Which of 14 indium-doped crystals has a substitution energy of 2.2 eV, within 0.2 eV? We calculate the substitution energy with PET-OMat-S in UPET, one candidate at a time. The change in volume per atom of each candidate is known from earlier calculations and is listed below.

| candidate | crystal structure | defect | change in volume (%) |
|---|---|---|---|
| Ga2CdGeN4 | I-4 | In-doped, +1.5% biaxial strain in the (001) plane, cell of 32 atoms | 0.1 |
| NiPdSi2 | Pmn2_1 | In-doped, cell of 32 atoms | 2.2 |
| Ga5As4P | Cm | In-doped, cell of 30 atoms | 1.5 |
| Zn2Cd2SeS3 | R3m | In-doped, cell of 32 atoms | 0.5 |
| Th2SiGeO8 | I-4m2 | In-doped, cell of 48 atoms | 2.0 |
| SiC | zinc blende | In-doped, cell of 54 atoms | 2.0 |
| Li3Mg3Ag2 | Amm2 | In-doped, cell of 32 atoms | 0.6 |
| Si3Ge3N8 | P-6 | In-doped, cell of 28 atoms | 3.3 |
| AlNiCu | I4mm | In-doped, cell of 27 atoms | 2.4 |
| Mg2SiSnN4 | I-4 | In-doped, +3% biaxial strain in the (001) plane, cell of 32 atoms | 3.8 |
| Ge3Sn | P6_3mc | In-doped, cell of 32 atoms | 1.3 |
| Sc4Ge3 | I-43d | In-doped, cell of 28 atoms | 1.6 |
| AlSb | zinc blende | In-doped, cell of 32 atoms | 1.1 |
| ZnCu2SiSe4 | Pmn2_1 | In-doped, cell of 32 atoms | 2.0 |

In earlier results for indium-doped crystals, the change in volume per atom and the substitution energy mostly rise together, so a larger change in volume per atom points to a higher substitution energy. This guides the choice. The search starts with In-doped Sc4Ge3, which gives 1.6 eV. The value falls short of the target, so we go to a larger change in volume per atom. For In-doped Th2SiGeO8 (change in volume per atom 2.0 %), the result is 2.3 eV. The search ends here, as this crystal matches what we were looking for.